This search asks which thickness of a film with (100) faces gives VO2 (P4_2/mnm) a surface energy of 0.552 J/m², to within 0.002 J/m². Each step is a PBE calculation in SIESTA. We can compute the crystal only at 4.6, 6.9, 9.2 and 11.5 Å.

Starting at 4.6 Å, we get 0.682 J/m². The search starts at an extreme setting, and the value there is too high. That leaves only one direction to go. Setting 9.2 Å comes next and yields 0.552 J/m². This one is within the tolerance, and the search finishes.